# The pressure needed for a set minimum direct gap of Bi2TeO2 (R3m)

Goal: the pressure at which Bi2TeO2 (R3m) has a minimum direct gap of 0.444 eV, within 0.004 eV. Calculations with rev-vdW-DF2 in VASP. Runs are possible only at 0, 2, 4, 6 and 8 GPa.

The first setting, 2 GPa, gives 0.424 eV. Too low. A second run at 0 GPa shows which way to go. It gives 0.415 eV. A straight line through the last two results points to about 6.4 GPa. 6 GPa is the nearest setting and gives 0.472 eV. Since the target falls between 2 GPa and 6 GPa, 4 GPa is tried. It gives 0.445 eV. This is within tolerance, and the search ends after four runs.